The question is which of 12 crystals that contain silicon has a refractive index of 2.40, to within 0.03. The refractive index is calculated for one candidate at a time with the unnamed plane-wave code at the r2SCAN level.

Earlier calculations give the minimum direct gap of each candidate, as listed in the table below.

| candidate | structure | minimum direct gap (eV) |
|---|---|---|
| ZnAg2SiS4 | Pmn2_1 | 1.851 |
| Si3N4 | P6_3/m | 5.204 |
| In2SiF6 | Fm-3m | 4.085 |
| Si7SnC8 | P3m1 | 2.874 |
| CaLa2SiO6 | R-3 | 4.780 |
| BeAl2SiAs4 | I-42m | 1.509 |
| Si7PbC8 | Pm | 1.306 |
| Mg2SiGeO6 | C2/m | 4.577 |
| ZnCu2SiS4 | Pmn2_1 | 1.787 |
| Y2Si2S7 | C2/m | 2.307 |
| Cd2SiGeN4 | I-4 | 2.044 |
| Si2PbN4 | I-42d | 1.473 |

Which candidate to try is decided with reference to crystals that contain silicon, for which earlier work shows that a larger minimum direct gap is mostly accompanied by a lower refractive index.

Starting with In2SiF6, one obtains a refractive index of 1.69.

To raise the result, a candidate with a smaller minimum direct gap is needed, and Si2PbN4 (1.473 eV) is calculated next, giving 2.57.

A linear estimate places the target at a minimum direct gap of about 1.978 eV, and the remaining candidate nearest to it is Cd2SiGeN4, whose minimum direct gap is 2.044 eV. Its result is 2.38.

This is the crystal that was looked for, and no further candidates need be examined.